We have been determining, by calculation with PBEsol in CP2K, which strain along [0001] under uniaxial stress gives TiVCN (R3m) a density of 5.628 g/cm³ to within 0.006 g/cm³. Only the settings -1.2, 0, +1.2 and +2.4 % were available for runs, and no values between them have been computed.

The first run, at 0 %, gave 5.701 g/cm³. Since stretching a crystal usually lowers its density, and the value found so far was too high, the search shifted to +1.2 %, where the result was 5.663 g/cm³. The last two runs, joined by a straight line, point to about +2.3 %. At +2.4 %, the nearest setting we could use, the calculation gave 5.625 g/cm³. This lies within the tolerance, so the search ended here after three runs.